Using PBEsol in VASP, we search for the strain along [0001] under uniaxial stress at which the band gap of Zn8TeSe7 (R3m) equals 0.27 eV, give or take 0.01 eV. Calculations are available only at -1.5, -0.75, 0, +0.75 and +1.5 %, so the answer has to be one of these settings.

The search opens with a run at +0.75 %, which gives 0.32 eV. The value is above the target. With only one point we cannot tell the direction, so we try 0 % as well, which gives 0.37 eV. A straight line through the last two runs reaches the target at about +1.50 %. The nearest available setting is +1.5 %, which gives 0.27 eV. Since this is within the tolerance of the target value, the search is complete after three runs.

All of the calculations mentioned so far appear below, listed in the order in which they were run.

```
strain (%)  band gap (eV)
0.75                 0.32
0                    0.37
1.5                  0.27
```